Volume per atom of MgS (rock salt) as a function of pressure

To locate the pressure that brings the volume per atom of MgS (rock salt) to 14.6 Å³ (tolerance 0.2 Å³), we carried out a series of r2SCAN calculations with the unnamed plane-wave code. Calculations are available only at the following settings: -1, 0, 0.9 and 22.5 GPa.

At 0 GPa, the calculation gives 17.6 Å³. Because pressure lowers the volume per atom, a value that is too high indicates on which side the target lies. The next run was therefore made at 0.9 GPa and yielded 17.4 Å³.

Drawing a straight line through the two most recent runs gives an estimate of about 13.50 GPa. The nearest setting available is 22.5 GPa, which yields 14.5 Å³. The tolerance is thus satisfied, and the search terminates after three runs.